The aim here is an in-plane stress of -0.437 GPa for CdHgTeS (Pmm2), to within 0.040 GPa, by adjusting the biaxial strain in the (001) plane. Each trial is a calculation with PET-MAD-S 1.6 in UPET. Only the following settings can be computed: -1, -0.5, +0.5 and +1 %.

We begin at +1 %, which gives 0.378 GPa. With the current result too high, physics offers a clear hint: more stretching needs more tensile stress. Following that hint, the search moves to -0.5 %, which gives -0.211 GPa. The last two points, joined by a straight line, suggest about -1.08 %. So the next run is at -1 %, the nearest setting, with a result of -0.429 GPa. With this, the target of -0.437 GPa is met within the tolerance, and no further runs are needed.